Which of 11 crystals that contain tin has a longitudinal speed of sound of 9.00 km/s, within 0.20 km/s? Calculations with rigid-ion Morse in LAMMPS are run for one candidate at a time.

Previous calculations have determined the volume per atom of all candidates. The table gives these results.

| candidate | structure | volume per atom (Å³) |
|---|---|---|
| Ba3Zr2SnO9 | Cmmm | 14.53 |
| TiSnO4 | P-42_1m | 11.20 |
| Zr3SnO8 | R-3 | 11.52 |
| ZrGe2SnO8 | P-1 | 10.07 |
| Sc2Sn2O7 | Fd-3m | 12.17 |
| Li2Sn2O5 | Ccc2 | 15.70 |
| Si2GeSnO8 | Pmmm | 9.47 |
| Ba3Zr2SnO9 | P4/mmm | 14.55 |
| Zn4SiSnO8 | F-43m | 10.47 |
| Si6GeSnO16 | C2 | 14.83 |
| Zr2TiSnO8 | Pmma | 12.06 |

For crystals that contain tin, the longitudinal speed of sound has mostly decreased as the volume per atom increased in earlier results. The choice of the next candidate follows this pattern. The search starts with Zr3SnO8, which gives 8.58 km/s. Since the result is too low, a candidate with a smaller volume per atom is chosen. TiSnO4 has a volume per atom of 11.20 Å³ and gives 8.24 km/s. The rule of thumb fails for TiSnO4, whose result lies further from the target. Other factors besides the volume per atom must play a role. The search proceeds. Since the result is too low, a candidate with a smaller volume per atom is chosen. Zn4SiSnO8 has a volume per atom of 10.47 Å³ and gives 6.06 km/s. The result for Zn4SiSnO8 moved away from the target, against the rule of thumb. The volume per atom is therefore not all that counts. The search goes on. Since the result is too low, a candidate with a smaller volume per atom is chosen. Si2GeSnO8 has a volume per atom of 9.47 Å³ and gives 9.13 km/s. With this result the sought crystal is found. The search is complete.